Goal: a band gap of 1.129 eV ± 0.010 eV for CdTe (zinc blende), by varying the biaxial strain in the (111) plane. Calculations: r2SCAN+D3(BJ), VASP 6.6.1. The available settings are 0, +0.75, +1.5 and +2.25 %, and no others.

The run at 0 % comes out at 1.210 eV. Since the first run, at an end setting, already gave a value that is too high, only one side is left. Next: +0.75 %, giving 1.133 eV. The target of 1.129 eV is met within the tolerance, and the search stops here.